## A crystal with the wanted density among crystals of space group I-4m2

Which of these 13 crystals of space group I-4m2 has a density of 4.3 g/cm³, within 0.1 g/cm³? I calculated the density one candidate at a time with SCAN in VASP 6.6.1.

Known mean atomic mass for all candidates:

| candidate | mean atomic mass (u) |
|---|---|
| Si3Ge5Sn2 | 68.48 |
| AlIn2N3 | 49.77 |
| ZrHfGe2O8 | 45.25 |
| Cd3SeS2 | 80.05 |
| GaIn2Sb3 | 110.77 |
| Al2InAsP2 | 50.94 |
| KInF4 | 38.32 |
| KAlF4 | 23.68 |
| CsAlF4 | 39.31 |
| KGaF4 | 30.80 |
| AlIn2As3 | 80.23 |
| Si2SnC3 | 35.15 |
| Al2GaAsP2 | 43.43 |

Guide for the choice: in earlier results for crystals of space group I-4m2, those with a higher mean atomic mass mostly also have a higher density.

I started with Si2SnC3, which gives a density of 4.8 g/cm³. That's too high, so next is a crystal with a lower mean atomic mass: KAlF4, at 23.68 u. It gives 2.6 g/cm³. A straight line through the last two results puts the target at a mean atomic mass of about 32.54 u. Among the remaining candidates, KGaF4 comes nearest, at 30.80 u. It gives 3.3 g/cm³. Nothing found after three runs. The goal was 4.3 g/cm³, and the results point to a mean atomic mass somewhere between 30.80 u and 35.15 u. No candidate left to try sits in that range. The nearest value came from Si2SnC3, with 4.8 g/cm³.